The minimum direct gap of Ba3P4 (Fdd2) depends on the thickness of a film with (010) faces. We look for the setting that gives 0.78 eV, within 0.04 eV. Each run uses r2SCAN in VASP 6.6.1. Only a fixed set of settings is available: 4.6, 9.2, 13.8 and 18.3 Å.

Run one uses 18.3 Å and yields 0.62 eV. With the first run placed at the extreme end of the range and its result too low, the search could only move in one direction. 13.8 Å was therefore tried next, giving 0.67 eV. The direction is right, the step too short. At 9.2 Å the result is 0.81 eV. This meets the target of 0.78 eV. The search ends.